**Hf (hcp): thickness of a film with (0001) faces needed for a given density of states near the Fermi level**

Goal: find the thickness of a film with (0001) faces at which the density of states near the Fermi level of Hf (hcp) reaches 1.781 states/eV per atom, within 0.040 states/eV per atom. Calculated with PBEsol in FLEUR. Note on geometry. Relaxed earlier with PBE, a different method. We can compute at 7.6, 12.6, 17.7 and 22.7 Å and at no other settings.

Started at 17.7 Å. Result: 1.066 states/eV per atom.
Under the target. A second setting is needed, 12.6 Å. Result is 1.147 states/eV per atom.
Good direction. Not enough. Tried 7.6 Å: 1.795 states/eV per atom.
This is within the tolerance of the target. The search ends.